I looked for a crystal with a volume per atom of 13.44 Å³, within 0.90 Å³, among 11 crystals that contain cadmium, working through them one at a time with PBE in VASP 6.6.1. The table below lists the mean atomic mass of each candidate, which was already known.

| candidate | mean atomic mass (u) |
|---|---|
| CdAuSn2 (P-6m2) | 136.7 |
| CdP2 (P2_1/c) | 58.1 |
| CdHgAsBr (R3m) | 117.0 |
| Mg9ZnCd2O12 (C2/m) | 29.2 |
| Zn2Cd4TeS5 (P3m1) | 72.4 |
| Al2In2CdHgO8 (Pm) | 51.8 |
| Cd6B2C3O3 (Pmm2) | 55.7 |
| CdNi4HgO8 (I-4m2) | 48.3 |
| MgCd2Te2Se (P3m1) | 97.2 |
| Ca5CdO6 (P2/m) | 34.1 |
| Cd2HgSeS2 (Imm2) | 94.8 |

Since earlier results for crystals that contain cadmium show that a higher mean atomic mass mostly comes with a larger volume per atom, I let this guide the choice.

To begin with I took Zn2Cd4TeS5, which gave 25.62 Å³. Being too high, the result pointed to a crystal with a lower mean atomic mass. That was Mg9ZnCd2O12, at 29.2 u, with a result of 10.34 Å³. From a straight line through the last two results I estimated a mean atomic mass of about 38.0 u, and Ca5CdO6, at 34.1 u, was the closest one still untried. Its result was 14.05 Å³. This is therefore the crystal the search was meant to find, reached after three runs.